For a set of 11 crystals that contain barium, the task is to find one with an elastic constant C12 of 79.6 GPa, within 3.0 GPa. Candidates are calculated one by one with SevenNet-0 in SevenNet.

Earlier calculations give the following values of formation energy for the candidates.

<table>
<tr><th>candidate</th><th>structure</th><th>formation energy (eV/atom)</th></tr>
<tr><td>Ba3Ti2SnO9</td><td>P-3m1</td><td>−2.84</td></tr>
<tr><td>BaSnO2</td><td>R3m</td><td>−1.84</td></tr>
<tr><td>BaSrHfTiO6</td><td>P4/nmm</td><td>−3.27</td></tr>
<tr><td>Ba2NbBiO6</td><td>P4/mmm</td><td>−2.36</td></tr>
<tr><td>Ba2TiPbO6</td><td>P4mm</td><td>−2.43</td></tr>
<tr><td>BaSr2Nb3O9</td><td>P-3m1</td><td>−2.79</td></tr>
<tr><td>Ba3GeO</td><td>Pm-3m</td><td>−1.33</td></tr>
<tr><td>Ba2CaHf3O9</td><td>P-3m1</td><td>−3.37</td></tr>
<tr><td>Ba4BiSb</td><td>I4mm</td><td>−0.92</td></tr>
<tr><td>Ba3Hf2TaO9</td><td>P4/mmm</td><td>−3.25</td></tr>
<tr><td>Ba2CuS3</td><td>P-6</td><td>−1.23</td></tr>
</table>

The next candidate was chosen using a trend from earlier results for crystals that contain barium: a higher formation energy mostly goes with a lower elastic constant C12.

Starting with Ba3GeO, the calculated elastic constant C12 is 25.5 GPa. Since the value is too low, the next candidate is BaSr2Nb3O9, with a lower formation energy of −2.79 eV/atom. Its result is 118.8 GPa. A straight line through the last two results puts the target at a formation energy of about −2.18 eV/atom. Of the remaining candidates, Ba2NbBiO6 comes nearest (−2.36 eV/atom), and it gives 65.7 GPa. From a straight line through the last two results, the target should lie at a formation energy of about −2.47 eV/atom. Ba2TiPbO6, at −2.43 eV/atom, is the nearest of those left and gives 66.5 GPa. We stopped after four runs because no untried candidate has a formation energy between −2.79 eV/atom and −2.43 eV/atom. According to the results and the search rule, this is the range where the wanted crystal should lie. Among the computed crystals, Ba2TiPbO6 was closest, at 66.5 GPa.